Among 14 crystals that contain nickel, one is sought whose longitudinal speed of sound equals 6.152 km/s within 0.060 km/s. The candidates are calculated one after the other with SevenNet-l3i5 in SevenNet.

Earlier calculations give the following values of mean nearest-neighbour distance for the candidates.

```
candidate   structure  mean nearest-neighbour distance (Å)
NdCoNi2B4          Pm                                 2.02
NiAuSn2          P3m1                                 2.64
Co4NiCu2Pt       P2/m                                 2.51
NiRuGe2        Pmn2_1                                 2.43
Co3Ni4Cu         P2/m                                 2.46
Al2Ni9Ge       P4/mmm                                 2.51
Fe3NiSb4         P2/m                                 2.57
NiPd2IrSi4         Pm                                 2.39
CoNiCu           Imm2                                 2.47
CoNiSiGe         Pmm2                                 2.35
Fe2Ni            Cmcm                                 2.48
CoNiPt2          P2/m                                 2.63
FeCoNi6        P4/mmm                                 2.48
Ni3IrSi4       Pmc2_1                                 2.32
```

Among crystals that contain nickel, the longitudinal speed of sound has in earlier results mostly fallen as the mean nearest-neighbour distance rises, and the search is guided accordingly.

Starting with NiRuGe2, the calculated longitudinal speed of sound is 5.079 km/s. The value is too low. Taking Ni3IrSi4 next, whose mean nearest-neighbour distance is 2.32 Å and thus smaller, gives 5.564 km/s. As the value falls short of the target, the next candidate should have a smaller mean nearest-neighbour distance. This is NdCoNi2B4, at 2.02 Å, which gives 6.136 km/s. The search is thus complete: this crystal meets the requirement within the tolerance.